## Finding a crystal with a chosen band gap among crystals that contain gallium

The aim is to find, among 10 crystals that contain gallium, one whose band gap comes to 1.292 eV, within 0.050 eV. I ran PBEsol in VASP 6.6.1 for one candidate at a time.

The table below lists the formation energy of each candidate, taken from earlier calculations.

```
candidate             formation energy (eV/atom)
GaIn3Sb2P2 (Fmm2)                          -0.11
Ga2TeS (P4/mmm)                            -0.26
Al3GaIn2SbAs5 (Cm)                         -0.27
GaInS3 (C2/m)                              -0.52
Al3GaIn4P8 (P3m1)                          -0.34
GaCo (CsCl type)                           -0.34
Al2GaN3 (I-4m2)                            -1.20
AlGa3SbPN2 (Cm)                            -0.19
GaB3SbP3 (R3m)                              0.02
Ga6Cu2AsP3Te4 (Fmm2)                       -0.28
```

In my earlier results for crystals that contain gallium, those with a higher formation energy mostly have a smaller band gap. I used this to guide the choice, but only within crystals that contain gallium. The search began with Al2GaN3, which gave a band gap of 3.143 eV. Too high. I picked Al3GaIn4P8 next, with a higher formation energy of -0.34 eV/atom, and obtained 1.265 eV. That matches the target of 1.292 eV within the tolerance, which makes this crystal the one sought. The search took two runs.